**Screening crystals that contain zirconium by heat capacity at 300 K**

Target: heat capacity at 300 K of 18.4 J/(K·mol of atoms), tolerance 0.3 J/(K·mol of atoms), among 13 crystals that contain zirconium. Heat capacity at 300 K is computed per candidate, using PBEsol in VASP.

For each candidate, mean nearest-neighbour distance is already known from earlier calculations:

| candidate | mean nearest-neighbour distance (Å) |
|---|---|
| Zr2CN (P4/mmm) | 2.307 |
| ZrO2 (P2_1/c) | 2.084 |
| Zr3HfN4 (Pm-3m) | 2.269 |
| Zr2HfB6 (R-3m) | 2.045 |
| ZrTi2C3 (I4/mmm) | 2.137 |
| Zr2HfC3 (I4/mmm) | 2.314 |
| Sc2ZrB6 (R-3m) | 2.044 |
| ZrCdAg2 (Heusler) | 2.883 |
| ZrSnS4 (I-4) | 2.409 |
| ZrHf2C3 (I4/mmm) | 2.300 |
| ZrPtSi (half-Heusler) | 2.629 |
| ZrTiO4 (I4_1/amd) | 1.850 |
| ScZr2B6 (R-3m) | 2.046 |

Earlier results on crystals that contain zirconium show a trend: where mean nearest-neighbour distance is larger, heat capacity at 300 K is mostly higher. Candidates are chosen with this in mind. The first crystal calculated is ZrSnS4, with a heat capacity at 300 K of 22.8 J/(K·mol of atoms). The result is above target, so Sc2ZrB6, with a smaller mean nearest-neighbour distance of 2.044 Å, is next. It gives 16.2 J/(K·mol of atoms). A straight line through the last two results puts the target at a mean nearest-neighbour distance of about 2.166 Å. Closest remaining: ZrTi2C3 (2.137 Å), giving 18.2 J/(K·mol of atoms). ZrTi2C3 meets the target with 18.2 J/(K·mol of atoms), after three runs.